Using PET-MAD-S 1.6+D3(BJ) in UPET, we go through 9 crystals of the CdI2 type one by one, looking for a mean nearest-neighbour distance of 3.115 Å within 0.020 Å.

The following table gives the known mean atomic mass of each candidate.

| candidate | mean atomic mass (u) |
|---|---|
| SnSe2 | 92.22 |
| MgCl2 | 31.74 |
| BaCl2 | 69.41 |
| CaI2 | 97.96 |
| PtS2 | 86.40 |
| MgI2 | 92.70 |
| SnS2 | 60.94 |
| ZrSe2 | 83.06 |
| ZrS2 | 51.78 |

Past results for crystals of the CdI2 type point the way: a higher mean atomic mass has mostly come with a larger mean nearest-neighbour distance, and the choice follows from that.

First up is SnS2, with a mean nearest-neighbour distance of 2.570 Å. Below the target. CaI2 has a higher mean atomic mass, 97.96 u, and gives 3.128 Å. That fits the target of 3.115 Å, so this crystal is the answer.